Using Stillinger-Weber in LAMMPS 22 Jul 2025, we go through 11 crystals of space group R3m that contain sulfur one by one, looking for a volume per atom of 21.98 Å³ within 0.20 Å³.

For every candidate, the mean atomic mass is known in advance. Here they are:

| candidate | mean atomic mass (u) |
|---|---|
| CdHgS2 | 94.28 |
| Hg5Se4S | 135.09 |
| Cd3Hg2Se2S3 | 99.25 |
| Zn5Se4S | 67.48 |
| Cd4SeS3 | 78.10 |
| Zn2Cd2HgS5 | 71.65 |
| Zn3CdSe2S2 | 66.33 |
| Zn4Cd3Se3S4 | 68.85 |
| Cd5Se4S | 91.00 |
| Zn3CdSeS3 | 60.46 |
| Zn2Hg2TeSe2S | 106.19 |

Past results for crystals of space group R3m that contain sulfur point the way: a higher mean atomic mass has mostly come with a larger volume per atom, and the choice follows from that.

Our first calculation is for Zn2Cd2HgS5 and gives 22.72 Å³. Being too high, this points towards a lower mean atomic mass. The candidate Zn3CdSe2S2, with a mean atomic mass of 66.33 u, gives 22.46 Å³. The value lies above the target, and Zn3CdSeS3, whose mean atomic mass of 60.46 u is lower, is tried next. The result is 21.85 Å³. This is the crystal we were looking for, so the search stops here.